**Searching crystals of space group I4/mmm that contain aluminium for a target density**

The task is to identify which of 10 crystals of space group I4/mmm that contain aluminium reaches a density of 6.4 g/cm³ within 0.2 g/cm³. Calculations with PBE in SIESTA treat one candidate at a time. The following table gives the known mean atomic mass of every candidate.

```
candidate	mean atomic mass (u)
Cs2AlInBr2Cl4	70.9
TiAl8Co4	38.4
HfAl3	64.9
TiAl3	32.2
LaAl4	49.4
Al2CoIr	76.3
Al6Co	31.5
Al3W2	89.7
TaAl3	65.5
ZrAl3	43.0
```

Among crystals of space group I4/mmm that contain aluminium, a higher mean atomic mass mostly goes with a higher density, according to earlier results. The search makes use of this. Starting with Al2CoIr, the density is found to be 9.9 g/cm³. Too high a value calls for a lower mean atomic mass, so LaAl4 (49.4 u) follows. It gives 3.8 g/cm³. The last two results, joined by a straight line, point to a mean atomic mass of about 60.9 u. HfAl3, with 64.9 u, is the closest remaining candidate and gives 6.3 g/cm³. With this result the search for a crystal matching 6.4 g/cm³ is complete.